Using PBEsol in VASP, the electron affinity is calculated for one candidate after another, in order to find which of 13 films that contain tellurium reaches 3.745 eV within 0.040 eV. Earlier calculations give the following values of band gap for the candidates.

| candidate | crystal structure | film | band gap (eV) |
|---|---|---|---|
| Mg4TeSeS2(11-20) | P3m1 | 4.2 Å | 3.06 |
| SnTe(001) | rock salt | 15.7 Å | 0.22 |
| CdHg4Te5(100) | I-4m2 | 4.6 Å | 1.34 |
| Ge2BiSbTe5(010) | Cm | 12.1 Å | 0.51 |
| InTlTe2(101) | I4/mcm | 10.8 Å | 0.55 |
| Hf3Sn3Te2S10(110) | – | 8 Å, Te at the surface | 0.31 |
| LiAgTe(110) | half-Heusler | 4.6 Å | 1.44 |
| Pb6TeSe2S3(100) | C2/m | 19.2 Å | 0.19 |
| Ge3TeSeS(010) | Cm | 5.9 Å | 0.51 |
| ZnCdTeSe(11-20) | P3m1 | 8.6 Å | 1.68 |
| CdTe(110) | zinc blende | 20.6 Å | 1.03 |
| Mg3Te2S(11-20) | P-3m1 | 4.0 Å | 1.68 |
| Cd4HgTe4Se(100) | Imm2 | 4.5 Å | 1.80 |

Among films that contain tellurium, the electron affinity has in earlier results mostly fallen as the band gap rises, and the search is guided accordingly.

The search begins with Hf3Sn3Te2S10(110). Its electron affinity is calculated to be 5.301 eV. To lower the result, the search moves to a larger band gap: Mg4TeSeS2(11-20), with 3.06 eV, gives 3.156 eV. To raise the result, the search moves to a smaller band gap: Cd4HgTe4Se(100), with 1.80 eV, gives 3.575 eV. A straight line through the last two results puts the target at a band gap of about 1.29 eV. Of the crystals left, CdHg4Te5(100) comes nearest, with 1.34 eV. It gives 3.741 eV. The result matches the target of 3.745 eV within the tolerance, so this crystal is the one looked for, found after four runs.